### Matching a required band gap within a set of crystals of three elements

The objective was a band gap of 2.7 eV, within 0.1 eV, from one of 10 crystals of three elements. Candidates were calculated one after another in Quantum ESPRESSO with PBE. The structures were not relaxed in these runs. They had been relaxed earlier with r2SCAN. The candidates and their known mean atomic mass were as follows.

```json
[
  {"candidate": "WMo2N3", "structure": "P-6m2", "mean atomic mass (u)": 70},
  {"candidate": "Si3As3N", "structure": "P6_3/m", "mean atomic mass (u)": 46},
  {"candidate": "Al5InN6", "structure": "Cm", "mean atomic mass (u)": 28},
  {"candidate": "CuPtMo2", "structure": "P4mm", "mean atomic mass (u)": 113},
  {"candidate": "Al3InO6", "structure": "Cm", "mean atomic mass (u)": 29},
  {"candidate": "NaS4I", "structure": "I4_1/amd", "mean atomic mass (u)": 46},
  {"candidate": "HfRuN2", "structure": "P-3m1", "mean atomic mass (u)": 77},
  {"candidate": "NaIO4", "structure": "I4_1/a", "mean atomic mass (u)": 36},
  {"candidate": "HfSnO4", "structure": "I4_1md", "mean atomic mass (u)": 60},
  {"candidate": "ZrHfN2", "structure": "P-3m1", "mean atomic mass (u)": 74}
]
```

The choice was guided by earlier results for crystals of three elements, among which a higher mean atomic mass mostly went with a smaller band gap.

1. The first candidate was NaIO4, with a band gap of 2.2 eV.
2. With the result too low, the search moved to a lower mean atomic mass: Al5InN6 (28 u), which gave 2.7 eV.

This crystal satisfied the criterion, and the search was closed.